Calculations with PBEsol in GPAW 26.7.0 are used to find the biaxial strain in the (001) plane for which ZrZn4As2P2 (P4/mmm) attains a volume per atom of 18.957 Å³, to within 0.040 Å³. The settings considered here are restricted to -1, 0, +1 and +2 %.

The first run, at 0 %, yields 19.201 Å³. It is known that stretching a crystal usually gives it more volume. With the current value too high, the calculation was therefore repeated at −1 %, which yielded 18.930 Å³.

The target is thus reached within the tolerance, and the search was completed after two runs. By interpolation between the runs, the target of exactly 18.957 Å³ is placed at about −0.90 %.